Searching among crystals that contain niobium for a chosen mean nearest-neighbour distance

Which of 9 crystals that contain niobium reaches a mean nearest-neighbour distance of 2.90 Å, within 0.02 Å? We compute candidates one by one using PET-OMat-S in UPET 0.3.1. The mean atomic mass is already known for every candidate:

| candidate | mean atomic mass (u) |
|---|---|
| NaNb2FeO6 (P4/mmm) | 36.1 |
| HfTaNbN3 (P3m1) | 82.4 |
| NbAg4 (I4/m) | 104.9 |
| TaNbC2 (C2) | 74.5 |
| NbCoCu (Imma) | 71.8 |
| NbWSi2C4 (P3m1) | 47.6 |
| Nb2AlN3 (C2/m) | 42.5 |
| NbTeS (F-43m) | 84.2 |
| Ti3NbSi4 (Pmmm) | 43.6 |

Among crystals that contain niobium, a higher mean atomic mass mostly goes with a larger mean nearest-neighbour distance, according to earlier results. The search uses this to pick candidates.

1. NbCoCu goes first, with a mean nearest-neighbour distance of 2.54 Å.
2. We need a higher value and turn to NbAg4, with a higher mean atomic mass of 104.9 u. It returns 2.90 Å.

That matches 2.90 Å, and the search ends with this crystal after two runs.